This search looks for the biaxial strain in the (100) plane that gives Hf5Nb3C8 (P4/mmm) a mean nearest-neighbour distance of 2.2489 Å, within 0.0020 Å. Each run is a calculation with PET-MAD-S 1.6 in UPET. Runs were possible at a fixed set of values, namely -1.5, -0.75, 0, +0.75 and +1.5 %.

The search begins at 0 %, which gives 2.2601 Å.
The result is too high. Basic physics says that stretching a crystal usually moves its atoms apart. This makes −1.5 % the sensible next setting. It returns 2.2381 Å.
The last two runs define a straight line. It hits the target at roughly −0.76 %. At −0.75 %, the nearest setting, the value is 2.2495 Å.
This meets the target closely enough, and the search ends.